### Crystals of space group P3m1 with a desired transverse speed of sound

The target is a transverse speed of sound of 3.106 km/s within 0.080 km/s. Candidates are 12 crystals of space group P3m1, calculated successively with r2SCAN in the unnamed code.

Previously calculated volumes per atom of the candidates are given below.

<table>
<tr><th>candidate</th><th>volume per atom (Å³)</th></tr>
<tr><td>TaNbGe</td><td>18.222</td></tr>
<tr><td>ZnBeTeSe</td><td>22.672</td></tr>
<tr><td>MgZnHgTe3</td><td>32.574</td></tr>
<tr><td>Ga4SbAs2P</td><td>23.568</td></tr>
<tr><td>InAlN2</td><td>12.930</td></tr>
<tr><td>TaNbC</td><td>13.964</td></tr>
<tr><td>GaIn3N4</td><td>14.535</td></tr>
<tr><td>ZrHfCN</td><td>12.334</td></tr>
<tr><td>TaNbN</td><td>13.505</td></tr>
<tr><td>Hf2VCN2</td><td>10.928</td></tr>
<tr><td>TaNbSi</td><td>17.634</td></tr>
<tr><td>TiWN</td><td>12.088</td></tr>
</table>

Among crystals of space group P3m1, a larger volume per atom has mostly gone with a lower transverse speed of sound in earlier results, and this guides the search.

1. The calculation begins with MgZnHgTe3 and yields 1.667 km/s.
2. This is too low, so a crystal with a smaller volume per atom follows: ZnBeTeSe (22.672 Å³), giving 2.622 km/s.
3. Joining the last two results by a straight line gives a volume per atom of about 17.654 Å³ for the target. TaNbSi, with 17.634 Å³, is nearest and gives 2.068 km/s.
4. The result of TaNbSi moved away from the target, against the rule of thumb, so the volume per atom is not all that counts. The search continues. To raise the result, the next candidate has a smaller volume per atom: Hf2VCN2 at 10.928 Å³, yielding 3.915 km/s.
5. A linear estimate places the target near a volume per atom of 13.865 Å³. The closest remaining candidate, TaNbC at 13.964 Å³, yields 3.404 km/s.
6. A straight line through the last two results puts the target at a volume per atom of about 15.735 Å³. Of the remaining candidates, GaIn3N4 (14.535 Å³) comes nearest and gives 3.061 km/s.

With this result, the crystal matching 3.106 km/s is found.